Screening crystals that contain magnesium for a target minimum direct gap

Which of 11 crystals that contain magnesium has a minimum direct gap within 0.1 eV of 3.5 eV? Candidates are calculated one by one with PBEsol in VASP 6.6.1. Geometries come from a prior relaxation with r2SCAN.

For each candidate, the mean atomic mass is available in advance:

| candidate | structure | mean atomic mass (u) |
|---|---|---|
| Mg3Pb3Se4S2 | P4mm | 89.54 |
| MgCdSe2 | R3m | 73.66 |
| Mg3Zn2Cd3Te8 | Pm | 97.61 |
| MgHfAl2O6 | P4/mmm | 35.28 |
| MgO | wurtzite | 20.15 |
| MgO | rock salt | 20.15 |
| Mg3Zn2Cd3Se8 | Pm | 73.29 |
| Mg2Cd2Te2SeS | Pmm2 | 79.96 |
| Sr2MgWO6 | I4/m | 47.94 |
| Mg3Zn2Cd3S8 | Pm | 49.84 |
| MgS2 | R-3m | 29.48 |

The candidates are crystals that contain magnesium. For such crystals that contain magnesium, earlier results link a higher mean atomic mass with a smaller minimum direct gap in most cases. The choice relies on this link.

For the first candidate, Mg3Zn2Cd3S8, the minimum direct gap comes out as 1.8 eV.

Since the value is below the target, a crystal with a lower mean atomic mass is chosen next. This is MgO (wurtzite) (20.15 u), which gives 3.4 eV.

This is within the tolerance. The search ends after two runs with this crystal.